**What strain along [0001] under uniaxial stress brings BaAlBO3F2 (P-62c) to the wanted uniaxial stress**

Problem: find the strain along [0001] under uniaxial stress for which the uniaxial stress of BaAlBO3F2 (P-62c) is -1.333 GPa, within 0.100 GPa. Method: calculations with PBEsol, carried out in GPAW. Only the settings -1.5, -0.75, +0.75 and +1.5 % are available for the runs, so the answer has to be one of these.

We start at +0.75 %. The result is 0.621 GPa. It is known that more stretching needs more tensile stress. Since the value so far is too high, this points the search toward -1.5 %, and that setting gives -1.345 GPa. No more runs are needed, since this result is within the tolerance of the target. Interpolated between the runs, the value would equal -1.333 GPa at about -1.486 %.